Calculations at the PBE level with VASP 6.6.1 were used to find the share of Ni replaced by Co for which the net spin moment per atom of Ni3Cu (R-3m) equals 0.383 μB to within 0.040 μB. All calculations were performed on geometries previously relaxed with PBEsol. The available settings are restricted to 0, 16.7, 66.7, 83.3 and 100 %.

A first run at 66.7 % gave 0.937 μB. The first result is above the target, so a second point at 83.3 % was calculated to find the direction of change. A value of 1.053 μB was obtained. The result moved away from the target. A run at 0 %, on the other side, gave 0.379 μB. The target of 0.383 μB is thus met within the tolerance, and the search was concluded after three runs.